We looked for an effective electron mass of 1.281 mₑ, within 0.040 mₑ, among 11 crystals that contain phosphorus. One candidate at a time was calculated with GLLB-SC in GPAW. The crystal structures had been relaxed beforehand with a different method, r2SCAN+D3(BJ). Earlier calculations provide the band gap for every candidate. These values are given in the following table.

| candidate | structure | band gap (eV) |
|---|---|---|
| AsPO4 | Pnma | 7.7 |
| ZnPS3 | C2/m | 3.5 |
| Cd2AsPSe6 | R3 | 2.0 |
| B2PN | P-6m2 | 0.7 |
| PBr2 | P-1 | 3.3 |
| SiP2 | Pbam | 1.9 |
| PI3 | R-3 | 3.1 |
| PCl2 | P-1 | 3.8 |
| B4PN3 | R-3m | 4.5 |
| PI3 | P6_3 | 3.3 |
| PF5 | P6_3/mmc | 12.8 |

In earlier results for crystals that contain phosphorus, crystals whose band gap is larger mostly have a larger effective electron mass. We rely on this trend when selecting candidates.

The first calculation, for PI3 (R-3), gave 0.786 mₑ.

To raise the result, the next candidate needed a larger band gap. B4PN3, with 4.5 eV, gave 0.803 mₑ.

Since the value was below the target, we chose a crystal with a larger band gap. The choice was AsPO4, at 7.7 eV, which gave 1.281 mₑ.

It is therefore the crystal that was looked for. The search required three runs.